I looked for the thickness of a film with (10-10) faces that brings the net spin moment per atom of CoRh (R-3m) to 1.39 μB, within 0.01 μB, using PBE in GPAW 26.7.0. For reference, the setup only allows runs at 3.8, 4.6, 5.3 and 6.1 Å.

I started at 6.1 Å and got 1.30 μB. That first value was too low, and because it came from the setting at the edge of the range, there's just one direction left to try. 5.3 Å came next and gave 1.36 μB. That was a step in the right direction but too small. At 3.8 Å, further on, the result is 1.44 μB. The results at 3.8 Å and 5.3 Å bracket the target. Running at 4.6 Å, between the two, gives 1.40 μB. That sits within the tolerance of the target, so no further runs are needed. Total: four runs.